## The substitution energy of tin-doped crystals that contain nitrogen compared with a target value

The task is to find, among 11 tin-doped crystals that contain nitrogen, one with a substitution energy of 3.14 eV, to within 0.20 eV. Each candidate is calculated separately with PET-OMAD-S in UPET. The table below lists the change in volume per atom of each candidate, taken from earlier calculations.

| candidate | crystal structure | defect | change in volume (%) |
|---|---|---|---|
| Ti4CN | Cmmm | Sn-doped, cell of 24 atoms | 1.14 |
| Si2CN4 | Aea2 | Sn-doped, cell of 28 atoms | -0.68 |
| Sc3InN4 | C2/m | Sn-doped, cell of 48 atoms | -0.19 |
| Hf2Ti6CN7 | I4/mmm | Sn-doped, cell of 32 atoms | 2.20 |
| Y2ScInN4 | C2/m | Sn-doped, cell of 32 atoms | -0.36 |
| Ti2AlN | P6_3/mmc | Sn-doped, cell of 32 atoms | 1.92 |
| AlGaPN | Pmm2 | Sn-doped, cell of 32 atoms | 1.83 |
| Ga3AsPN | P3m1 | Sn-doped, cell of 24 atoms | 1.56 |
| ZrTi2N3 | I4/mmm | Sn-doped, cell of 30 atoms | 2.16 |
| Ti3CN2 | P-3m1 | Sn-doped, cell of 24 atoms | 3.08 |
| Sc2GaInN4 | P3m1 | Sn-doped, cell of 32 atoms | 1.50 |

For tin-doped crystals that contain nitrogen, previous results suggest a simple guide: where the change in volume per atom is larger, the substitution energy is mostly higher as well. The candidates are picked with this in mind.

We begin with Sn-doped Sc3InN4. Its substitution energy comes out as 0.04 eV.

The result falls short, and the next choice is Sn-doped Ti4CN, whose change in volume per atom of 1.14 % is larger. It yields 3.00 eV.

The search ends with Sn-doped Ti4CN, whose value of 3.00 eV meets the target of 3.14 eV. It took two runs.